# Selecting among crystals that contain aluminium by band gap

This section looks for one among 14 crystals that contain aluminium with a band gap of 1.455 eV, within 0.100 eV. Candidates are calculated one at a time with LDA in GPAW. The geometry of each crystal was relaxed beforehand, using PBE. The mean atomic mass is already known for all candidates. It is given in the table below.

| candidate | mean atomic mass (u) |
|---|---|
| AlNiCuIr (R3m) | 85 |
| Al2Ga2SiO8 (C2/m) | 27 |
| Sc2AlInO6 (R3) | 33 |
| Sc2AlGaSe6 (R3) | 66 |
| Li6AlIn5 (P3m1) | 54 |
| Al2Ga4SbPN4 (Cm) | 45 |
| AlIn5SbAs4P (Pm) | 88 |
| AlGaIn2As4 (Pmm2) | 78 |
| AlP (zinc blende) | 29 |
| Sc4Al2InN7 (Cm) | 32 |
| Sc2AlBiO6 (R3) | 42 |
| Li3AlMo2As2O14 (P-1) | 28 |
| GaAlP2 (Ima2) | 40 |
| Al2B2SbN3 (Amm2) | 30 |

Earlier work on crystals that contain aluminium gives a rule. A higher mean atomic mass mostly means a smaller band gap. The search follows this rule.

The first candidate is Sc2AlInO6. Its band gap comes out as 3.309 eV. This lies above the target. A crystal with a higher mean atomic mass is tried next: Sc2AlGaSe6, at 66 u. The result is 0.775 eV. On a straight line through the last two points, the target lies at a mean atomic mass of about 57 u. Li6AlIn5, with 54 u, is nearest among those left. Its result is 0.000 eV. The result for Li6AlIn5 goes the wrong way. The mean atomic mass is therefore not the only factor. The search continues. With the value too low, a candidate with a lower mean atomic mass follows. GaAlP2, whose mean atomic mass is 40 u, gives 1.465 eV. So this crystal meets the target of 1.455 eV. The search stops.